# On the choice of share of Sn replaced by Al that gives Cu3Sn (P6_3/mmc) a desired volume per atom

Calculations with PBEsol in GPAW are used to determine the share of Sn replaced by Al at which Cu3Sn (P6_3/mmc) attains a volume per atom of 12.953 Å³, to within 0.090 Å³. At our disposal are runs at the settings 0, 25, 50, 75 and 100 % and at no others, and it is within this set that the answer has to be found.

At 0 %, the starting point, the result is 13.915 Å³. The search began at an end of the available settings, where the result proved too high. With every remaining option on the opposite side, the natural next step was 25 %, and it produced 13.459 Å³. A straight line through the last two runs reaches the target at about 53 %. The nearest available setting is 50 %, which gives 13.006 Å³. The result falls within the tolerance of the target, and the search is complete after three runs.

The runs described above are collected in the following table in the order in which they were carried out.

| share replaced (%) | volume per atom (Å³) |
|---|---|
| 0 | 13.915 |
| 25 | 13.459 |
| 50 | 13.006 |